Which of 9 crystals that contain nitrogen has a band gap of 0.952 eV, within 0.200 eV? The band gap is calculated for one candidate at a time with r2SCAN in the unnamed plane-wave code. The crystal structures had been relaxed beforehand with PBEsol. The table below lists the mean atomic mass already known for each candidate.

| candidate | structure | mean atomic mass (u) |
|---|---|---|
| BeInN | Cmce | 46 |
| YScInN3 | P3m1 | 48 |
| Si5GeN8 | Pm | 23 |
| InB2N3 | C2/m | 30 |
| B2PN | Cm | 17 |
| AlB2N3 | P3m1 | 15 |
| Sn3N4 | I-43d | 59 |
| In4As2PN | R3m | 82 |
| ScAlN2 | R-3m | 25 |

For crystals that contain nitrogen, previous results link a higher mean atomic mass to a smaller band gap in most cases, which informs the next choice. First calculated: In4As2PN, at 0.000 eV. The result falls short of the target. Next is a crystal with a lower mean atomic mass, Sn3N4 (59 u), which gives 0.629 eV. To bring the value up, YScInN3 is taken next, with a lower mean atomic mass of 48 u. It gives 1.577 eV. Outcome: none. Interval for the mean atomic mass, from the results and the search rule: 48 u to 59 u. Untried candidates in that interval: none. Closest result: Sn3N4, 0.629 eV.